The task is to find the pressure that brings the lattice parameter a of Pd6Si2Ge (P-6) to 6.477 Å within 0.004 Å. To this end, calculations were performed with SevenNet-0 in SevenNet 0.13.0. Calculations can be carried out only at the following settings: 0, 3, 6 and 9 GPa.

The initial run was made at 0 GPa and produced 6.506 Å. The value obtained so far is too high. Since pressure usually shortens the lattice parameters, the next run was made at 6 GPa, which gives 6.466 Å. A linear estimate from the last two results places the target at about 4.3 GPa. The run was made at 3 GPa, the closest setting available, and yielded 6.484 Å. Although the target of 6.477 Å lies between the results of the neighbouring settings 3 GPa and 6 GPa, neither result is within the tolerance, and the search concludes here. The closest is 3 GPa, with 6.484 Å. A linear estimate between the two results puts the target near 4.2 GPa.